### Finding the biaxial strain in the (0001) plane at which Ga4Se3S (P3m1) reaches a target effective hole mass

For Ga4Se3S (P3m1), which biaxial strain in the (0001) plane brings the effective hole mass to 0.34 mₑ, within 0.01 mₑ? We calculate it with LDA, using GPAW 26.7.0 with local orbitals. Structure relaxation was done first, with r2SCAN+D3(BJ), and the values here build on those structures. The available runs are at -4.5, -3, -1.5 and 0 % only.

At -1.5 % the result is 0.29 mₑ. That is too low. One run does not tell us which way to go, so we try -3 % next and get 0.33 mₑ. That lands within the tolerance around the target 0.34 mₑ, and we stop.